The task is to find the share of Te replaced by Se at which ZnCdTe2 (P-4m2) has a lattice parameter c of 5.98 Å, within 0.02 Å, using MACE-MPA-0+D3(BJ) in MACE. Calculations are available only at the following settings: 0, 25, 50, 75 and 100 %.

The search begins at 50 %, with a result of 6.20 Å. A second run is needed to find the direction, since the value is too high. At 0 % it gives 6.41 Å. Since the last step went in the wrong direction, the search turns to 75 %, which gives 6.07 Å. By a linear estimate, the target lies at about 95 %. The next run uses the nearest available setting, 100 %, and gives 5.99 Å. With this value inside the tolerance, the search is complete after four runs.